At what biaxial strain in the (001) plane does the density of SiGe3Sn2N8 (Cm) reach 6.430 g/cm³, within 0.008 g/cm³? Calculations with r2SCAN in the unnamed plane-wave code answer this question. The available runs are limited to 0, +0.5, +1 and +1.5 %.

Starting at +1 %, we obtain 6.478 g/cm³. The current value is too high. Since stretching a crystal usually lowers its density, the setting should move accordingly. The next run uses +1.5 %. Its value is 6.427 g/cm³. This value is close enough to the target of 6.430 g/cm³. No further run is needed.